## Search over biaxial strain in the (0001) plane for the band gap of BAs (wurtzite)

BAs (wurtzite): vary biaxial strain in the (0001) plane until the band gap is 2.17 eV (tolerance 0.03 eV). Calculated with GFN1-xTB using tblite. Runs are available only at -2.4, -1.2, 0, +1.2 and +2.4 %.

The first calculation, at 0 %, gives 2.00 eV. To see which way to go from a value that is too low, run at +1.2 %. It gives 2.17 eV. That meets the tolerance. No further runs needed.